Calculations with PBE, performed in VASP 6.6.1, are used to locate the pressure at which ZrHf (WC type) has a lattice parameter a of 3.181 Å, within 0.003 Å. Within this study, a crystal can be computed at 0, 1.5, 3, 4.5 and 6 GPa only.

Starting at 0 GPa gives a value of 3.215 Å. It is well established that pressure usually shortens the lattice parameters. As the current result was too high, the setting 1.5 GPa was the sensible next choice, and it returned 3.199 Å. A straight line through the previous two results meets the target at approximately 3.2 GPa. Running at the nearest available setting, 3 GPa, gives 3.183 Å. This meets the target within the tolerance, and three runs were needed in all.

All runs mentioned in the preceding account appear in the table below, listed in the order in which they were performed.

```
pressure (GPa)  a (Å)
0               3.215
1.5             3.199
3               3.183
```